Bi3SbTe6 (single layer): setting the band gap by changing the strain along a shortest lattice vector under uniaxial stress

For Bi3SbTe6 (single layer), the strain along a shortest lattice vector under uniaxial stress is changed until the band gap is 1.00 eV, within 0.01 eV. All runs are done with r2SCAN in the unnamed code. Only the values 0, +0.5, +1 and +2 % can be sampled in the calculations.

The first run, at 0 %, gives 1.11 eV.

Run one used the outermost setting, and the value came out too high. The remaining settings are all on one side. The search moved to +1 %. This run gave 1.06 eV.

From a straight line through the last two points, the target lies at about +2.20 %. The run at +2 % gives 1.00 eV.

This meets the target of 1.00 eV within the tolerance. The search ends.